For CrNiAs2Se6 (C2) I wanted the pressure at which the lattice parameter a reaches 6.32 Å, within 0.01 Å. I searched for it with rev-vdW-DF2 calculations in VASP. The available settings are 0, 2, 4 and 8 GPa. No runs are possible between or beyond these values.

The first run, at 0 GPa, gave 6.46 Å. The current value is too high. Pressure usually shortens the lattice parameters, so I chose 2 GPa as the next setting. It gave 6.43 Å. A straight line through the last two runs reaches the target at about 9.3 GPa. The nearest setting available is 8 GPa, and it gave 6.32 Å. Since this lies within the tolerance, no further runs were needed. The search took three runs in total.